### Search over share of Br replaced by Cl for a target band gap in LiBr (rock salt)

At which share of Br replaced by Cl does the band gap of LiBr (rock salt) come to 6.375 eV, within 0.070 eV? The question was answered with PBEsol calculations carried out in VASP 6.6.1. Runs are available at 0, 25, 50, 75 and 100 % and at no other settings, which means the setting in question can only be one of these.

Starting at 25 %, the calculation gives 5.269 eV. This is too low, and since one run alone does not show which way to go, a second run is made at 50 %, giving 5.554 eV.

Continuing in the same direction, the next run at 75 % gives 5.941 eV. The result moved toward the target without reaching it, so the search goes on to 100 %, where the value is 6.369 eV. Since the value is within the tolerance, the search ends at this run, having used four runs in total.